We look for a crystal with a minimum direct gap of 0.48 eV, give or take 0.10 eV, among 14 films with (11-20) faces. Each candidate is calculated in turn with PBEsol in the unnamed code.

From earlier calculations, the mean nearest-neighbour distance of each candidate is already known. The values are listed below.

| candidate | crystal structure | film | mean nearest-neighbour distance (Å) |
|---|---|---|---|
| ZnCdO2(11-20) | P3m1 | 10.1 Å | 1.9797 |
| SnPb2Se3(11-20) | P-3m1 | 8.5 Å | 2.8055 |
| In4As2PN(11-20) | R3m | 4.1 Å | 2.3708 |
| KClO3(11-20) | R3m | 14.3 Å | 1.7566 |
| Li2TaNbO6(11-20) | R-3 | 10.3 Å | 1.8876 |
| Al3InBAs5(11-20) | R3m | 7.9 Å | 2.3411 |
| CuScO2(11-20) | R-3m | 6.4 Å | 1.8553 |
| MgZnO2(11-20) | R3m | 8.1 Å | 1.9178 |
| AlIn4As2P3(11-20) | R3m | 6.2 Å | 2.4952 |
| Ca2SF2(11-20) | P-3m1 | 9.7 Å | 2.3673 |
| Al2O3(11-20) | R3m | 9.0 Å | 1.7998 |
| Sc2BiP(11-20) | P6_3/mmc | 3.8 Å | 2.6188 |
| MgSnAs2(11-20) | R3m | 8.6 Å | 2.5534 |
| GaIn2Sb3(11-20) | P3m1 | 4.5 Å | 2.6981 |

In films with (11-20) faces, as earlier results show, the minimum direct gap mostly decreases as the mean nearest-neighbour distance becomes larger. This served as our guide in the search.

First we calculate MgSnAs2(11-20) and obtain 0.59 eV.

The result is above the target. We therefore pick Sc2BiP(11-20), whose mean nearest-neighbour distance is larger at 2.6188 Å, and obtain 0.53 eV.

This crystal is the one the search was after. Finding it took two runs in total.